For BaTiO3 (cubic perovskite), a density of 6.395 g/cm³ is targeted, with a tolerance of 0.020 g/cm³. The biaxial strain in the (110) plane is varied, and each setting is calculated with PBEsol in VASP 6.6.1. The search is restricted to -4.5, -3, -1.5 and 0 %, since runs are possible at these settings alone.

The first run, at 0 %, gives 6.122 g/cm³.

The last result was too low. The correction follows from the fact that stretching a crystal usually lowers its density. The next run was made at -1.5 %. This gave 6.254 g/cm³.

Following a straight line through the two latest results, the target should lie near -3.1 %. The run is made at -3 % and yields 6.388 g/cm³.

The target was 6.395 g/cm³, and this result lies within the tolerance. The search therefore ends.